**Matching a wanted minimum direct gap among crystals of space group Cm**

I had 8 crystals of space group Cm and wanted one with a minimum direct gap of 0.78 eV, give or take 0.01 eV. Using LDA in FLEUR MaX-R8.1, I calculated the minimum direct gap for one candidate after another. The geometries were relaxed beforehand, using r2SCAN. The table gives the mean atomic mass of each candidate, which I knew beforehand:

| candidate | mean atomic mass (u) |
|---|---|
| YScAlN3 | 33.8 |
| Bi3SbTe5Se | 146.6 |
| Y2AlIn3N6 | 52.8 |
| AlIn3N4 | 53.4 |
| Si7Ge | 33.7 |
| Y2Sc3AlN6 | 35.3 |
| YSc4InN6 | 39.0 |
| InBi3Te5Se | 145.9 |

Earlier results for crystals of space group Cm show that those with a higher mean atomic mass mostly have a smaller minimum direct gap, and I used this to guide my choice.

First up is AlIn3N4, with a minimum direct gap of 0.39 eV. Falling short of the target, I turned to a crystal with a lower mean atomic mass, Si7Ge at 33.7 u. It gives 0.78 eV. So this is the crystal the search was meant to find.